Here is the question. Which of these 13 crystals that contain gallium has a band gap of 0.929 eV, within 0.200 eV? We calculate the band gap one candidate at a time, with HSEsol in VASP 6.6.1. All structures had already been relaxed with PBEsol. The values here were calculated on those structures.

For each candidate, the mean atomic mass is already known. Here it is:

| candidate | mean atomic mass (u) |
|---|---|
| Al3GaSb2As2 (Pmm2) | 68.0 |
| Ga5BAs6 (P3m1) | 67.4 |
| Al2GaBN4 (Pm) | 23.8 |
| ScGaCu2O4 (P-3m1) | 38.2 |
| YGaCu2O4 (P-3m1) | 43.7 |
| ScAlGaN3 (P3m1) | 30.6 |
| Ga2In4As3P3 (Cm) | 76.4 |
| GaIn2Sb2As (P3m1) | 103.0 |
| Ga2SbP (P-4m2) | 73.0 |
| Ga3SbP2 (I-4m2) | 65.5 |
| AlGa2As3 (Imm2) | 65.2 |
| Y2AlGaO6 (P-6m2) | 37.1 |
| Ga3SbN2 (I-4m2) | 59.8 |

Earlier results for crystals that contain gallium show a trend. Those with a higher mean atomic mass mostly have a smaller band gap. We use this to guide the choice.

Take Al3GaSb2As2 first. It gives 1.181 eV.

Too high. We move to Ga2SbP, whose mean atomic mass is higher at 73.0 u. That gives 0.834 eV.

This meets 0.929 eV within the tolerance. So the search has found its crystal.